# Which share of Sb replaced by As gives AlGaIn2Sb4 (Pmm2) the right Young's modulus

We want to find the share of Sb replaced by As at which AlGaIn2Sb4 (Pmm2) has a Young's modulus of 72 GPa, give or take 1 GPa. To get there, we run LDA in VASP 6.6.1. We can only run it at 0, 25, 50, 75 and 100 %, so those are the settings to pick from.

First try: 0 %, which gives 66 GPa.

Here the first run already used the outermost setting and landed too low. With only one side left to try, we take 50 %, and the result is 72 GPa. This result meets the target within the tolerance, and with two runs made, we're finished.